Which of 12 films with (110) faces has an ionisation energy of 4.07 eV, within 0.09 eV? The ionisation energy is calculated with PBE in CP2K, one candidate at a time. Earlier calculations provide these band gaps for the candidates:

```
candidate,crystal structure,film,band gap (eV)
NbNO(110),I4_1md,7.0 Å,1.8
Al3PN2(110),Cmc2_1,15.1 Å,2.5
GeSiC2(110),I-42d,"6.4 Å, H-capped",2.6
Sc2InN3(110),I4/mmm,4.6 Å,0.9
YPbPS(110),P4/mmm,5.8 Å,0.4
Cs2PtBr4Cl2(110),–,"8 Å, Cl at the surface",1.7
SiC(110),zinc blende,"10.8 Å, H-capped",2.0
Ge(110),diamond,"6.0 Å, H-capped",1.0
HfO2(110),P4_2/mnm,10.4 Å,2.9
BAs(110),zinc blende,15.2 Å,0.4
LiGaTe2(110),I-42d,4.5 Å,2.2
LaNO4(110),I4_1/amd,10.0 Å,3.0
```

Earlier results for films with (110) faces show that a larger band gap mostly goes with a higher ionisation energy. This guides the choice.

For LaNO4(110), the first candidate, the ionisation energy comes out as 5.94 eV. The value exceeds the target, which points to a smaller band gap. Ge(110), with 1.0 eV, gives 4.66 eV. Too high, so the search moves to a smaller band gap and takes YPbPS(110) (0.4 eV), which yields 3.29 eV. Linear estimate: a band gap of about 0.7 eV. Nearest remaining candidate: Sc2InN3(110), at 0.9 eV, giving 4.04 eV. This is the crystal the search was looking for.